### Screening films with (010) faces that contain sulfur by electron affinity

Which of 9 films with (010) faces that contain sulfur has an electron affinity of 4.29 eV, within 0.03 eV? Electron affinity is calculated one candidate at a time with LDA in VASP. Each candidate already has a calculated mean nearest-neighbour distance, listed below.

```
candidate        crystal structure                     film  mean nearest-neighbour distance (Å)
MgZn2TeS2(010)                   –  12 Å, Te at the surface                               2.3425
MgZn2S3(010)                    Cc                    5.7 Å                               2.2649
K2PtS2(010)                   Immm                   13.7 Å                               2.6145
BiSb3Te4S2(010)                 Cm                    8.3 Å                               2.6670
Na2SO4(010)                   Fddd                    9.5 Å                               1.7204
HfSnS3(010)                   Pnma                    3.7 Å                               2.4004
MgZn2SeS2(010)                   –  12 Å, Se at the surface                               2.3143
ZnCdHgS3(010)                 Imm2                    4.0 Å                               2.3311
Sb4Te3S3(010)                 C2/m                    8.1 Å                               2.5751
```

Among films with (010) faces that contain sulfur, a larger mean nearest-neighbour distance has mostly gone with a larger electron affinity in earlier results. The choice follows this.

1. Beginning with MgZn2SeS2(010), the result is 3.69 eV.
2. That is too low, so the next candidate has a larger mean nearest-neighbour distance: Sb4Te3S3(010), with 2.5751 Å. It gives 4.30 eV.

This crystal meets the target of 4.29 eV within tolerance. Search ends.